Worked problem: a target maximum atomic spin moment among crystals that contain samarium

The task is to find, among 8 crystals that contain samarium, one with a maximum atomic spin moment of 5.742 μB within 0.010 μB. Each candidate is calculated in turn with PBE in FLEUR MaX-R8.1. All structures come from an earlier relaxation with PBEsol, a different method.

Earlier calculations give the following values of density of states near the Fermi level for the candidates.

| candidate | structure | DOS within 0.2 eV of the Fermi level (states/eV per atom) |
|---|---|---|
| LaSm | P4/mmm | 4.173 |
| LaSm | CsCl type | 4.865 |
| SmCuSn | P6_3mc | 4.116 |
| KSmO2 | P6_3/mmc | 1.297 |
| LaSmSb2Te2 | P4mm | 1.295 |
| LaSm | R-3m | 4.165 |
| SmNi2Si3 | P6/mmm | 1.591 |
| SmFe2Pb2 | I4/mmm | 2.542 |

To choose the next candidate, use the trend seen earlier for crystals that contain samarium: those with a higher density of states near the Fermi level mostly have a larger maximum atomic spin moment. First comes LaSm (CsCl type). Its maximum atomic spin moment is 5.797 μB. Above the target: a lower density of states near the Fermi level is needed, and LaSm (P4/mmm), at 4.173 states/eV per atom, gives 5.739 μB. The search therefore ends here, after two runs, with the crystal that reaches 5.742 μB.